**Finding the biaxial strain in the (001) plane that gives RbRu4O8 (I4/m) a chosen mean nearest-neighbour distance**

This search concerns RbRu4O8 (I4/m). We want its mean nearest-neighbour distance to come to 2.051 Å, within 0.002 Å, by choosing the biaxial strain in the (001) plane. Each setting is calculated with PET-OMAD-S in UPET. The runs are limited to 0, +1.2, +2.4 and +3.6 %.

The first run is at 0 %. It gives 2.027 Å.

The last result was too low. The next step follows from the fact that stretching a crystal usually moves its atoms apart. We therefore try +2.4 %. The run gives 2.051 Å. The value lies within the tolerance. We stop after two runs.